**Pressure needed for a chosen volume per atom in Cd3Te2S (Cm)**

Goal: find the pressure that gives Cd3Te2S (Cm) a volume per atom of 32.01 Å³, to within 0.07 Å³. Each run is an optB88-vdW calculation in SIESTA. Calculations exist for 0, 0.5, 1 and 2 GPa and for no other settings.

The first run, at 0 GPa, gives 32.75 Å³. The current value is too high, and pressure lowers the volume per atom. We therefore try 0.5 GPa and get 32.37 Å³. A straight line through the last two points gives about 0.97 GPa. The nearest available setting is 1 GPa. It yields 32.01 Å³. This is within the tolerance, so the search ends.

The table below lists all runs in the order they were made.

| pressure (GPa) | volume per atom (Å³) |
|---|---|
| 0 | 32.75 |
| 0.5 | 32.37 |
| 1 | 32.01 |